Goal: among 16 tin-doped crystals, find one with a maximum gap near the Fermi level of 1.966 eV within 0.070 eV. The maximum gap near the Fermi level is computed with PBE in CP2K for one candidate after another.

The candidates and their distances to the site's neighbours, taken from earlier calculations, are listed below.

| candidate | crystal structure | defect | mean distance to neighbours (Å) |
|---|---|---|---|
| Al2AsP | P-4m2 | Sn-doped, cell of 32 atoms | 2.61 |
| Na3AsS4 | I-43m | Sn-doped, cell of 32 atoms | 2.42 |
| PbS | rock salt | Sn-doped, cell of 32 atoms | 2.97 |
| Al3SbAs2 | I-4m2 | Sn-doped, cell of 30 atoms | 2.64 |
| ZrHfSi2S2 | P4mm | Sn-doped, cell of 24 atoms | 2.87 |
| Al5GaAs6 | Pmm2 | Sn-doped, cell of 24 atoms | 2.64 |
| NbZn2BiN4 | Pm | Sn-doped, −0.75% biaxial strain in the (010) plane, cell of 32 atoms | 2.27 |
| ScAlGa2N4 | P-42m | Sn-doped, cell of 32 atoms | 2.15 |
| K2NbSbO6 | Fm-3m | Sn-doped, cell of 40 atoms | 2.08 |
| ScZnInO4 | R3m | Sn-doped, cell of 28 atoms | 2.22 |
| Al2InAsP2 | Imm2 | Sn-doped, cell of 30 atoms | 2.68 |
| Al2SbAs | P-4m2 | Sn-doped, cell of 32 atoms | 2.68 |
| Al3As2P | I-4m2 | Sn-doped, cell of 30 atoms | 2.67 |
| Al2InP3 | Cmc2_1 | Sn-doped, cell of 36 atoms | 2.64 |
| SiO2 | P4_2/mnm | Sn-doped, cell of 48 atoms | 2.00 |
| Mg2Ge | antifluorite | Sn-doped, cell of 48 atoms | 2.90 |

Earlier results for tin-doped crystals show that those with a larger distance to the site's neighbours mostly have a smaller maximum gap near the Fermi level. This relation guides the choice among the candidates. I began with Sn-doped Al2AsP. Its maximum gap near the Fermi level comes out as 0.732 eV. The value lies below the target, which points to a smaller distance to the site's neighbours. The next candidate is Sn-doped NbZn2BiN4, with 2.27 Å, and it yields 0.838 eV. That is too low, so the next candidate should have a smaller distance to the site's neighbours. I chose Sn-doped SiO2, whose distance to the site's neighbours is 2.00 Å. It gives 4.232 eV. A straight line through the last two results puts the target at a distance to the site's neighbours of about 2.18 Å. Of the remaining candidates, Sn-doped ScAlGa2N4 comes nearest (2.15 Å), and it gives 1.979 eV. This crystal meets the criterion, so I stopped after four runs.